The phonon-limited resistivity at 300 K of NiB (Cmcm) should reach 9.17 μΩ cm, within 0.05 μΩ cm. The biaxial strain in the (100) plane needed for this is found by PBEsol calculations in the unnamed code. Runs can be made at -3.6, -2.4, -1.2 and 0 % and at no other settings.

The run at 0 % comes first and gives 10.20 μΩ cm. With the value of the first run too high at the extreme setting, the search can proceed in one direction only. It continues with -2.4 %, giving 9.17 μΩ cm. This satisfies the target within tolerance, and the search ends.